**Finding the biaxial strain in the (11-20) plane at which ZnS (wurtzite) reaches a set band gap**

Goal: a band gap of 1.96 eV for ZnS (wurtzite), within 0.02 eV, by adjusting the biaxial strain in the (11-20) plane. All runs use PBEsol in VASP. Runs are possible at -3, -1.5, 0, +1.5 and +3 %, and at no settings outside this list.

I start at 0 %, which gives 2.15 eV. Since the result is too high and one point does not show the direction, I add a run at -3 %. It yields 2.25 eV.

The last change made things worse, so I switch to +1.5 % on the opposite side. The result is 1.96 eV. The value is within the tolerance, which completes the search in three runs.